Calculations with PBEsol in VASP are used to find a pressure for KF (rock salt). At that setting, the Poisson's ratio should equal 0.335 within 0.006. The choice of setting is limited. A run can be made at 0, 5, 10 and 15 GPa only.

We begin at 0 GPa. The result is 0.272. The value from the first run is too low. That run used the outermost setting, so nothing lies further in that direction. We therefore turn to 10 GPa, and obtain 0.369. A straight line through the two latest results suggests about 6.5 GPa. Since 5 GPa is the nearest setting, we run there. It gives 0.333. This lies within the tolerance of the target, so the search ends.

The table below lists all runs described above, in the order in which they were made.

```
pressure (GPa)  Poisson's ratio
0                         0.272
10                        0.369
5                         0.333
```